The band gap of 9 crystals that contain oxygen is calculated one by one with revPBE+D3(BJ) in VASP until one comes to 2.676 eV within 0.200 eV.

Known formation energy of the candidates, from earlier calculations:

| candidate | structure | formation energy (eV/atom) |
|---|---|---|
| CaZn5O6 | P3m1 | -1.554 |
| MgZnO2 | Pmn2_1 | -2.011 |
| HgO | P3_221 | -0.274 |
| BaCa3O | Pm-3m | -0.838 |
| Si3GeO8 | P3m1 | -2.300 |
| Ca3PbO | Pm-3m | -1.654 |
| SiO2 | P6_3/mmc | -2.664 |
| Ca3GeO | Pm-3m | -1.682 |
| MgZn5O6 | P3m1 | -1.565 |

Earlier results for crystals that contain oxygen show that those with a higher formation energy mostly have a smaller band gap. This trend guides the choice of candidates, and it applies only to crystals that contain oxygen.

Starting with Ca3GeO, the calculated band gap is 0.000 eV. The next candidate, SiO2, has a lower formation energy of -2.664 eV/atom and gives 5.576 eV. A linear estimate through the last two points gives a formation energy of about -2.153 eV/atom, so MgZnO2 (Pmn2_1), at -2.011 eV/atom, is next. It yields 1.776 eV. A straight line through the last two results puts the target at a formation energy of about -2.166 eV/atom. Si3GeO8 comes nearest among those left (-2.300 eV/atom) and gives 4.495 eV. Search result: none. The expected formation energy lies between -2.300 eV/atom and -2.011 eV/atom, according to the search rule and the values computed so far. None of the untried candidates has a formation energy in this range. The closest value, 1.776 eV, belongs to MgZnO2 (Pmn2_1).